# Search of crystals that contain yttrium for a set value of band gap

A band gap of 3.974 eV, to within 0.200 eV, is sought among 11 crystals that contain yttrium. Each candidate in turn is calculated with RPBE in Quantum ESPRESSO. The following table lists the mean nearest-neighbour distance of the candidates, drawn from calculations carried out earlier.

| candidate | structure | mean nearest-neighbour distance (Å) |
|---|---|---|
| YTaO4 | P-4m2 | 2.10 |
| YAlN2 | R-3m | 2.23 |
| Y2TeO2 | I4/mmm | 2.51 |
| YScAl2O6 | R32 | 1.96 |
| YAlN2 | P3m1 | 2.00 |
| YPt2 | cubic Laves | 2.89 |
| Y2Mg3As4 | P-43m | 2.77 |
| YScN2 | P4/mmm | 2.37 |
| YAlO3 | R-3c | 1.99 |
| YAl2InN4 | P-42m | 2.02 |
| NaYO2 | I4_1/amd | 2.31 |

The choice is guided by earlier results for crystals that contain yttrium: within that group, those with a larger mean nearest-neighbour distance mostly show a smaller band gap. Beginning with YPt2, the result is 0.000 eV. The value is too low. A crystal with a smaller mean nearest-neighbour distance is taken next, YAlN2 (R-3m) (2.23 Å), and gives 0.847 eV. That falls short, so the next candidate is YScAl2O6, with a smaller mean nearest-neighbour distance of 1.96 Å. The calculation gives 4.023 eV. This is the crystal sought, as its value is close enough to 3.974 eV.